## FeCoNiPd (Pmmm): adjusting the strain along [010] under uniaxial stress to set the volume per atom

The question is at which strain along [010] under uniaxial stress the volume per atom of FeCoNiPd (Pmmm) reaches 11.829 Å³, within 0.010 Å³. I answered it with PBEsol calculations in VASP. The set of possible settings is fixed: -3, -1.5, 0, +1.5 and +3 %.

Starting at 0 %, the result is 11.770 Å³. So far the value is too low. The next setting follows from the fact that stretching a crystal usually gives it more volume, which points to +3 %. Its result is 11.860 Å³. A linear estimate from the last two points puts the target near +2.0 %. The closest setting that can be run is +1.5 %, and it gives 11.812 Å³. No available setting hits 11.829 Å³ within the tolerance. The target falls between +1.5 % and +3 %, and of these +1.5 % comes closest with 11.812 Å³. Linear interpolation between them puts the target at roughly +2.0 %.